The question was which of 9 films with (11-20) faces would reach a surface energy of 1.04 J/m², to within 0.01 J/m². To answer it, the surface energy was calculated for one candidate after another with PBEsol, using VASP 6.6.1.

Before the search, the mean nearest-neighbour distance of each candidate was collected from earlier calculations:

| candidate | crystal structure | film | mean nearest-neighbour distance (Å) |
|---|---|---|---|
| Pb5TeSe2S2(11-20) | R-3m | 8.6 Å | 2.8111 |
| Al3AsPN(11-20) | P3m1 | 7.3 Å | 2.1092 |
| GeSn2Pb(11-20) | P3m1 | 4.5 Å | 2.7040 |
| B2SbAs(11-20) | R3m | 3.5 Å | 2.0336 |
| AlInAs2(11-20) | R3m | 6.2 Å | 2.5135 |
| ZnGaPS(11-20) | R3m | 3.8 Å | 2.2631 |
| Na4HgP2(11-20) | R-3m | 5.0 Å | 2.6127 |
| AlGaSbAs(11-20) | P3m1 | 6.3 Å | 2.4992 |
| Ga3Sb2As(11-20) | P3m1 | 6.3 Å | 2.5491 |

Earlier results showed a trend for films with (11-20) faces: those with a larger mean nearest-neighbour distance mostly had a lower surface energy. This guided which candidate was tried.

For the first candidate, Ga3Sb2As(11-20), the surface energy was 0.59 J/m². Because the result was too low, the search turned to a smaller mean nearest-neighbour distance. B2SbAs(11-20), with a mean nearest-neighbour distance of 2.0336 Å, gave 1.04 J/m². This crystal was therefore the one sought, found after two runs.